Calculations with PET-OMAD-S in UPET 0.3.1 determine the biaxial strain in the (111) plane at which the strain normal to the plane of Si (diamond) comes to 0.58 %, within 0.10 %. The available settings are limited to -2, -1, +1 and +2 %.

At +1 %, the first result is -0.53 %. So far the value was too low. The next setting, -2 %, lies on the side indicated by the fact that a crystal that is stretched in a plane usually gets thinner across it. Its result was 1.15 %. By a straight line through the two latest values, the target lies at about -1.0 %. At -1 %, the nearest setting, the result is 0.56 %. The value is close enough to the target, so no further run is needed. The search took three runs.